The question is at which share of Zr replaced by Ti the mean nearest-neighbour distance of YZr2Hf (Pmm2) reaches 3.028 Å, within 0.010 Å. I answer it with PET-OMat-S calculations in UPET 0.3.1. I can run the calculations only at the following settings: 0, 25, 50, 75 and 100 %.

Run 1 is at 100 %. It gives 2.969 Å.

50 % is my second choice: the first run sat at one end of the available settings and returned a value that was too low, so the remaining options all lie on one side. The run with 50 % gives 3.029 Å. This is close enough to 3.028 Å, so no further run is needed.